We want the strain along [100] under uniaxial stress at which VWSi4 (Cmmm) has a volume per atom of 13.047 Å³, give or take 0.010 Å³. I used PBEsol in VASP 6.6.1 to find it. The runs are limited to -1, -0.5, 0, +0.5 and +1 %.

The first run, at 0 %, gives 12.997 Å³. The current value is too low. The relevant fact here is that stretching a crystal usually gives it more volume. Following it, the next setting is +1 %. That run gives 13.096 Å³. Drawing a straight line through the last two points puts the target near +0.51 %. The nearest setting I can use is +0.5 %. It gives 13.046 Å³. This is close enough to 13.047 Å³. The search ends after three runs.